The question here is which of 10 crystals of space group P3m1 has a mean nearest-neighbour distance of 1.95 Å, within 0.02 Å. The mean nearest-neighbour distance is calculated for one candidate at a time with revPBE in GPAW 26.7.0. Each candidate's mean atomic mass is already known and serves as a guide. The values are listed below.

```
candidate,mean atomic mass (u)
VGaC2,36
Ta2VWC2,103
SiC,20
TiTaCN,64
Cd2TeSe,108
ZrTaCN,75
GaInN2,53
GaAlAs2,62
B2SbAs,55
HfTaCN,96
```

The choice is guided by earlier results for crystals of space group P3m1, where the mean nearest-neighbour distance is mostly larger when the mean atomic mass is higher.

Beginning with Cd2TeSe, the workflow obtains a mean nearest-neighbour distance of 2.75 Å. Since the result lies above the target, a crystal with a lower mean atomic mass is taken next: SiC, at 20 u, which gives 1.91 Å. This is too low, so the next candidate should have a higher mean atomic mass. The choice is VGaC2, whose mean atomic mass is 36 u, and it gives 1.95 Å. Since the result lies within the tolerance around the target of 1.95 Å, this crystal is the one sought, and the search is complete.